**Finding the biaxial strain in the (0001) plane that gives GaBP2 (R3m) a chosen elastic constant C12**

At which biaxial strain in the (0001) plane does the elastic constant C12 of GaBP2 (R3m) reach 35.99 GPa, within 0.70 GPa? Calculations with PBE+D3(BJ) in Quantum ESPRESSO 7.5 answer this. The choice is limited to 0, +1, +2 and +3 %, since runs are possible only there.

Starting at 0 %, the value is 46.73 GPa. At the first setting, which lies at one end of those available, the value is too high. It follows that the next candidate is +2 %. This run gives 35.94 GPa.

The search therefore ends, since the result is within the tolerance. Interpolation between the runs puts exactly 35.99 GPa at about +1.99 %.